Here the goal is a mean nearest-neighbour distance of 3.646 Å for RbI (rock salt), within 0.007 Å, and the setting to vary is pressure. All runs use PBE in CP2K 2026.2. Runs were only possible at 0, 0.5, 1 and 1.5 GPa, so the answer is limited to those points.

At 0 GPa, the first calculation comes out at 3.746 Å. The value so far is too high. Since pressure usually brings the atoms closer together, the next setting to try is 0.5 GPa, which gave 3.693 Å.

A straight line through the last two runs reaches the target at about 0.94 GPa. The nearest available setting is 1 GPa, which gives 3.645 Å. That is within tolerance of the target, so the search stops here.